This section determines the pressure at which the volume per atom of GaInP2 (P3m1) reaches 24.013 Å³, within 0.030 Å³, using GFN1-xTB calculations in tblite. Runs can be carried out at 0, 0.5, 1 and 1.5 GPa, and at no other setting.

At 1.5 GPa, the initial run gives 23.632 Å³.

Physical reasoning fixes the next step. The present value is too low, and pressure lowers the volume per atom, so the search continues with 1 GPa, giving 23.788 Å³.

Following a straight line through the two latest results leads to about 0.28 GPa. The nearest setting, 0.5 GPa, produces 23.947 Å³.

The last step did not go far enough, so 0 GPa follows, with a result of 24.114 Å³.

No setting in the available range achieves the target of 24.013 Å³ within the tolerance. The results for 0 GPa and 0.5 GPa, which are neighbours, lie on either side of it. The nearer of the two is 0.5 GPa, at 23.947 Å³, and a straight line through both results crosses the target at approximately 0.30 GPa.